Searching crystals that contain gallium for a given density

In this exercise I search 12 crystals that contain gallium for a density of 4.03 g/cm³, within 0.09 g/cm³, calculating one candidate at a time with GFN1-xTB in tblite.

For each candidate I already have the mean atomic mass, shown in the table below.

| candidate | mean atomic mass (u) |
|---|---|
| Al5GaP6 (Pm) | 33 |
| AlGaIn2As2P2 (Pm) | 67 |
| Al4Ga2As4PN (C222) | 49 |
| Ga7InAs8 (P3m1) | 75 |
| GaAlP2 (P-4m2) | 40 |
| AlGa5As4P2 (P1) | 61 |
| Ga8GeSnO16 (P-1) | 39 |
| AlGa2P3 (C222_1) | 43 |
| Al3GaInP5 (R3m) | 42 |
| Al4GaIn2P7 (Imm2) | 45 |
| Al2Ga2SbAsP2 (C2) | 57 |
| Al3Ga5As8 (P3m1) | 64 |

For crystals that contain gallium, a higher mean atomic mass has mostly gone with a higher density in earlier results, and this guides my choice.

The first candidate is Al3Ga5As8, and its density comes out as 4.62 g/cm³. The result is above the target. I therefore choose Al2Ga2SbAsP2, with a lower mean atomic mass of 57 u, and get 4.06 g/cm³. With this result I have found the crystal I was looking for.